Using the unnamed code with PBEsol, we vary the pressure for Si4SnC5 (P3m1) until its lattice parameter a comes to 3.1653 Å, within 0.0020 Å. Only the settings 0, 1.5, 3 and 6 GPa can be computed, and the search is restricted to them.

The first run, at 0 GPa, gives 3.1728 Å. So far the result is too high. It is known that pressure usually shortens the lattice parameters. This points to 1.5 GPa as the next setting, which yields 3.1648 Å.

The result is close enough to 3.1653 Å, and no further runs are needed. By interpolation, the setting for exactly 3.1653 Å lies near 1.41 GPa.